### Locating a crystal with a specified Debye temperature among crystals that contain phosphorus

Which of the 9 crystals that contain phosphorus has a Debye temperature of 605.5 K, to within 10.0 K? The Debye temperature is calculated for one candidate at a time with MACE-MPA-0 in MACE. For all candidates, the mean atomic mass is available in advance:

```
candidate          mean atomic mass (u)
Al2PN (P3m1)                         25
Al3AsP2 (I-4m2)                      36
In2BP3 (P3m1)                        56
AlGa4InP6 (R3)                       51
Al2Ga4PN5 (P3m1)                     36
BaIn2SbP (P6_3mc)                   104
GaIn3Sb3P (Amm2)                    101
YAl3P2N2 (Cm)                        32
Al4Ga2As5P (Cm)                      54
```

For crystals that contain phosphorus, earlier calculations indicate that a lower Debye temperature mostly accompanies a higher mean atomic mass. The candidates are ranked accordingly.

The first candidate is Al2Ga4PN5, with a calculated Debye temperature of 547.9 K.

Since the value is too low, Al2PN is tried next because of its lower mean atomic mass of 25 u. Its result is 602.2 K.

This is the crystal the search was looking for, so it ends here.